Which of 11 crystals of three elements has a minimum direct gap of 0.6 eV, within 0.1 eV? The minimum direct gap is calculated with rev-vdW-DF2 in VASP 6.6.1, one candidate at a time. Before these calculations, the structures were relaxed with PBEsol.

For every candidate, the mean atomic mass is known in advance. The values are as follows.

```
candidate  structure  mean atomic mass (u)
TiSiC2          P3m1                    25
Al2GaN3       I4/mmm                    28
CsGeBr3          R3m                    89
TlAgTe          Pnma                   147
Sc2InN3        P-3m1                    41
Hf3Ge3N8         P-6                    62
Cs6Cl4O         R-3c                    87
Si2SnO6         C222                    30
KYF4            R-3m                    34
InTlTe2       I4/mcm                   144
MgZn3O4       P4/mmm                    36
```

Since earlier results for crystals of three elements show that those with a higher mean atomic mass mostly have a smaller minimum direct gap, the mean atomic mass of each candidate offered a guide to where its minimum direct gap would lie. For the first candidate, MgZn3O4, the calculated minimum direct gap is 2.6 eV. This is too high, so a crystal with a higher mean atomic mass is next: CsGeBr3, whose mean atomic mass is 89 u. It gives 0.6 eV. This matches the target of 0.6 eV, so the search stops with this crystal.